The workflow varies the strain along [110] under uniaxial stress for KCdSb (P4/nmm). It stops when the calculated uniaxial stress is within 0.050 GPa of 0.392 GPa. All runs use r2SCAN+SOC in the unnamed code. Calculations are restricted to the settings -1.5, -0.75, +0.75 and +1.5 %.

The search starts at +1.5 %. The result is 0.548 GPa. The current value is too high. It is known that more stretching needs more tensile stress. The search therefore moves to −0.75 %, which gives −0.294 GPa. A straight line through the last two runs reaches the target at about +1.08 %. The nearest available setting is +0.75 %. The run at +0.75 % gives 0.282 GPa. The results for the neighbouring settings +0.75 % and +1.5 % enclose the target of 0.392 GPa. Both lie outside the tolerance. The workflow reports +0.75 % as the closest, with 0.282 GPa. A straight line through the two results crosses the target at about +1.06 %.